## Adjusting the thickness of a film with (110) faces to reach a required mean nearest-neighbour distance of TiAlRu2 (Heusler)

For TiAlRu2 (Heusler), the thickness of a film with (110) faces is sought at which the mean nearest-neighbour distance comes to 2.5820 Å (within 0.0070 Å). Calculations with MACE-MPA-0 in MACE were used for this. Apart from 4.3, 8.5, 12.8 and 17 Å, no settings are accessible to the runs.

A first calculation was made at 17 Å, giving 2.6096 Å. The first run was made at an extreme of the available settings, and its result was too high. Only settings on one side therefore remain, so 12.8 Å was tried next. This gave 2.5985 Å. The direction was correct but the step was too short. At 8.5 Å, further along, 2.5804 Å is obtained. The result is close enough to the target of 2.5820 Å, and three runs were needed in total.